The aim is to find the biaxial strain in its plane at which the minimum direct gap of GeSnSe2 (single layer) reaches 1.113 eV, to within 0.010 eV. This is determined from calculations with PBE in FLEUR MaX-R8.1. All structures used here had previously been relaxed with PBEsol. Runs can be carried out at 0, +1, +2 and +4 %, and nowhere in between.

The initial calculation, at 0 %, returns 0.973 eV. With the first result too low at an end of the range, only one side of the settings was left to try. Setting +2 % came next and yielded 1.111 eV. That is close enough to the target of 1.113 eV, and the search stops after two runs.